For MgZnIN (R3m), the pressure is sought at which the lattice parameter c equals 19.37 Å to within 0.07 Å. The calculations employ r2SCAN+SOC and were run in the unnamed plane-wave code. Runs are possible at 0, 4, 8, 12 and 16 GPa and at no other settings.

The initial run was made at 4 GPa and produced 18.90 Å. It is established that pressure usually shortens the lattice parameters. Given that the value so far is too low, the next setting to examine is 0 GPa, and its result is 19.42 Å. This lies within the tolerance of the target, and the search is concluded after two runs.